On the pressure required for a target lattice parameter a in ZnO (zinc blende)

This section determines the pressure at which the lattice parameter a of ZnO (zinc blende) reaches 4.497 Å, within 0.003 Å. The answer is obtained from LDA calculations in Quantum ESPRESSO. The available runs are restricted to the settings 0, 2, 4 and 8 GPa.

Starting at 2 GPa, the calculation returns 4.478 Å.

The last value was too low. Because pressure usually shortens the lattice parameters, the search continued at 0 GPa, where the value is 4.496 Å.

This lies within the tolerance, and the search is complete after two runs.